Which of the cadmium-doped crystals reaches the wanted substitution energy

This search goes through 15 cadmium-doped crystals to find a substitution energy of 8.010 eV, within 0.300 eV. One candidate is calculated at a time, using PBE in VASP. The change in volume per atom of each candidate is known from earlier calculations:

```
candidate	crystal structure	defect	change in volume (%)
MgZnO2	P3m1	Cd-doped, cell of 32 atoms	2.182
Pt	fcc	Cd-doped, cell of 27 atoms	0.722
GaInSb2	P-4m2	Cd-doped, cell of 32 atoms	0.824
NaLi7O4	P-43m	Cd-doped, cell of 48 atoms	2.990
Sc2GaN3	P-3m1	Cd-doped, cell of 24 atoms	3.054
CaCuP	P6_3/mmc	Cd-doped, cell of 24 atoms	3.174
HgSe	P3_221	Cd-doped, cell of 24 atoms	-2.705
MgB2	P6/mmm	Cd-doped, cell of 24 atoms	2.057
GaAlSb2	Cm	Cd-doped, −1.5% biaxial strain in the (11-20) plane, cell of 32 atoms	0.334
Al2O3	R3m	Cd-doped, cell of 35 atoms	4.774
AlGaIn2O6	R3	Cd-doped, cell of 40 atoms	3.246
Sc2AlGaIn2N6	Pmm2	Cd-doped, cell of 24 atoms	0.547
In3Sb2P	P3m1	Cd-doped, cell of 24 atoms	-0.706
Li2S	antifluorite	Cd-doped, cell of 48 atoms	3.064
BaGaCuP2	I-4m2	Cd-doped, cell of 25 atoms	1.871
```

The search relies on a trend seen in earlier results for cadmium-doped crystals. Those with a larger change in volume per atom mostly have a higher substitution energy.

The search starts with Cd-doped BaGaCuP2, which gives 0.366 eV.

Since the value is too low, Cd-doped Al2O3 is chosen next for its larger change in volume per atom, 4.774 %. It gives 8.082 eV.

The result meets the target value 8.010 eV. This crystal is the one sought, found after two runs.